We search for the strain along [001] under uniaxial stress that gives TaNb3Bi2As2 (Pmm2) a volume per atom of 20.390 Å³ within 0.020 Å³. The volume per atom is calculated with WC in SIESTA. Only the settings 0, +1.5, +3 and +4.5 % are available for calculation.

A first calculation at 0 % gives 20.152 Å³. The last result was too low. The relevant physical fact is that stretching a crystal usually gives it more volume. Accordingly, +1.5 % was chosen next. This run gave 20.274 Å³.

A linear estimate from the last two runs places the target near +2.9 %. The run at +3 %, the nearest available setting, gives 20.387 Å³. This is within the tolerance. The search is complete.